For a set of 10 crystals that contain tin, the task is to find one with a band gap of 2.921 eV, within 0.080 eV. Candidates are calculated one by one with LDA in Quantum ESPRESSO. The crystal structures had been relaxed with r2SCAN before these calculations. The candidates and their known mean atomic masses are listed in the table.

| candidate | structure | mean atomic mass (u) |
|---|---|---|
| SnO2 | Pbca | 50.24 |
| CsSnBrCl2 | P4/mmm | 80.48 |
| ZrSi2Ge4SnO16 | Cm | 33.86 |
| SiSn3O8 | P2/m | 42.68 |
| InCu2Sn | Cmmm | 90.16 |
| SnC3O8 | C2 | 23.56 |
| Si4SnC | Imm2 | 40.51 |
| TaSn2BiO6 | R-3 | 72.33 |
| Cu3Au2PdSn6 | R3 | 116.94 |
| GaSnTe2 | P4/mmm | 110.91 |

The next candidate was chosen using a trend from earlier results for crystals that contain tin: a higher mean atomic mass mostly goes with a smaller band gap.

Starting with SiSn3O8, the calculated band gap is 1.376 eV.

This is too low, so a crystal with a lower mean atomic mass is next: SnC3O8, whose mean atomic mass is 23.56 u. It gives 2.893 eV.

This crystal meets the target within the tolerance, which ended the search after two runs.